So, for TaMn2 (P6_3/mmc): which biaxial strain in the (10-10) plane brings its volume per atom to 12.33 Å³, to within 0.02 Å³? We'll work it out with PBEsol, using VASP. Keep in mind that the choices are -3, -2, -1 and 0 %. We can't do a run at any other setting.

At 0 %, the result is 12.67 Å³. The value so far is too high, and we know that stretching a crystal usually gives it more volume. That points us to −2 %, which gives 12.44 Å³. A linear estimate based on the last two runs says about −3.0 %. The nearest setting we have is −3 %, giving 12.33 Å³. This result meets the target within the tolerance, and with three runs made, we're finished.